It was to be determined which of 11 crystals that contain sulfur has a density of 7.8 g/cm³ within 0.2 g/cm³. Candidates were calculated one after the other using the unnamed plane-wave code at the r2SCAN level.

Known values of the mean atomic mass for the candidates are listed as follows.

| candidate | mean atomic mass (u) |
|---|---|
| Hg5TeSe3S (Imm2) | 140.0 |
| Cu3PS4 (Pmn2_1) | 43.7 |
| MgHg5S6 (Cm) | 101.6 |
| Cd6TeSeS4 (C222) | 84.1 |
| LiGaSeS (I2_12_12_1) | 46.9 |
| CdAg2SiS4 (I-42m) | 60.6 |
| TaSO (Cmmm) | 76.3 |
| Cd4SeS3 (Amm2) | 78.1 |
| Zn2CdHgS4 (P3m1) | 71.5 |
| TiS2 (rutile) | 37.3 |
| Zn3Te2S (P3m1) | 80.6 |

The selection is guided by earlier results for crystals that contain sulfur, in which a higher mean atomic mass mostly went with a higher density.

The first candidate was Cu3PS4, for which a density of 4.2 g/cm³ was obtained.

A result below the target was obtained, so MgHg5S6 was selected, having a higher mean atomic mass of 101.6 u. The calculation gave 6.6 g/cm³.

Drawing a straight line through the previous two results pointed to a mean atomic mass of about 130.6 u. Among those left, Hg5TeSe3S (140.0 u) was closest. Its result was 7.8 g/cm³.

The target of 7.8 g/cm³ is met by Hg5TeSe3S, with 7.8 g/cm³. The search required three runs.